Take SrSnO3 (Imma). Which biaxial strain in the (100) plane gives it a mean nearest-neighbour distance of 2.167 Å, to within 0.003 Å? We'll find out by running HSE06 in VASP 6.6.1. Runs are possible at -2, -1, 0, +1 and +2 %. That's the full list.

Start with +1 %. It comes out at 2.156 Å.

The last value was too low. We know stretching a crystal usually moves its atoms apart. That tells us the side to search. +2 % is next, and it gives 2.168 Å. This one is within the tolerance. So we are finished. It took two runs.